Task: find the pressure at which YCuSO (Pmm2) has a lattice parameter a of 3.7178 Å ± 0.0080 Å, using PBEsol in ABINIT 10.8.3. No setting other than 0, 5, 10, 15 and 20 GPa can be run.

Starting point: 0 GPa, giving 3.8177 Å.

The current result is too high. Because pressure usually shortens the lattice parameters, the step goes to 10 GPa. It gives 3.7139 Å.

That meets the target 3.7178 Å within the tolerance. Search complete after two runs.

By interpolation, the setting for exactly 3.7178 Å is about 9.62 GPa.